Pressure required for a given lattice parameter a of IrO2 (rutile)

Question: at which pressure does the lattice parameter a of IrO2 (rutile) reach 4.456 Å, within 0.004 Å? Calculations with PET-OMAD-S in UPET are used to answer it. For this search, runs are limited to 0, 3, 6, 9 and 12 GPa.

A first calculation at 0 GPa gives 4.475 Å.

So far the result is too high. It is known that pressure usually shortens the lattice parameters. The next setting is therefore 3 GPa, and it yields 4.456 Å.

The result matches 4.456 Å within the tolerance. The search ends here.